For CoNiC2O6 (R-3), we are looking for the biaxial strain in the (10-10) plane that gives a volume per atom of 9.581 Å³ within 0.020 Å³. Each run is a PBE calculation in VASP 6.6.1. Runs are only possible at -1.6, -0.8, 0, +0.8 and +1.6 %.

Starting from 0 %, we get 9.379 Å³. So far the result is too low. Since stretching a crystal usually gives it more volume, we moved to +0.8 % next, and that gave 9.478 Å³.

Following a straight line through the last two runs, the target should be near +1.63 %. At +1.6 %, the nearest setting available, we get 9.577 Å³. We are now within the tolerance of the target, so no further runs are needed. In total the search took three runs.